We want to find the biaxial strain in the (001) plane at which Te (Pm-3m) has a volume per atom of 32.72 Å³, give or take 0.06 Å³. To get there we run PBE calculations in Quantum ESPRESSO. Keep in mind that runs are possible only at -3.6, -2.4, -1.2 and 0 %, and at no other setting.

A first run at -2.4 % gives 31.73 Å³.

Here the physics tells us where to go: stretching a crystal usually gives it more volume. Our value is too low, so we step to -1.2 % and get 32.16 Å³.

The linear estimate from the last two runs is about +0.4 %. We take 0 %, the nearest setting we have, which gives 32.74 Å³.

This is close enough to 32.72 Å³, and we can stop after three runs.